### Density of Zr2Hf3Se7S3 (P3m1) as a function of biaxial strain in the (0001) plane

The aim is to find the biaxial strain in the (0001) plane at which Zr2Hf3Se7S3 (P3m1) has a density of 6.34 g/cm³, within 0.02 g/cm³. The density is calculated with MACE-MPA-0+D3(BJ) in MACE 0.3.16. The available settings are limited to -1.5, -0.75, 0, +0.75 and +1.5 %.

The first run, at -0.75 %, gives 6.52 g/cm³. It is known that stretching a crystal usually lowers its density. With the value so far too high, the search moves to 0 %, which yields 6.43 g/cm³. Drawing a straight line through the last two results gives about +0.75 % for the target. We use +0.75 %, the nearest available setting, and obtain 6.35 g/cm³. This run is within the tolerance, and the search concludes after three runs.

Below, the runs described in this section are listed in the order of execution.

```json
[
  {"strain (%)": -0.75, "density (g/cm³)": 6.52},
  {"strain (%)": 0, "density (g/cm³)": 6.43},
  {"strain (%)": 0.75, "density (g/cm³)": 6.35}
]
```